Finding the biaxial strain in the (001) plane that gives NaFe4Sb12 (Im-3) a wanted mean nearest-neighbour distance

We look for the biaxial strain in the (001) plane that brings the mean nearest-neighbour distance of NaFe4Sb12 (Im-3) to 2.6319 Å, allowing a deviation of 0.0010 Å. The runs are SevenNet-l3i5 calculations carried out in SevenNet. Here the available settings are 0, +1.5, +3 and +4.5 %, and results exist for no others.

Starting at 0 %, the result is 2.6126 Å.

The result up to now is too low. It is known that stretching a crystal usually moves its atoms apart, so the setting should be changed in that sense, and we therefore try +1.5 %, obtaining 2.6225 Å.

Drawing a straight line through the last two results, we expect the target near +2.9 %. We therefore run at +3 %, the closest available setting, and obtain 2.6323 Å.

This meets the target of 2.6319 Å within the tolerance, which ends the search.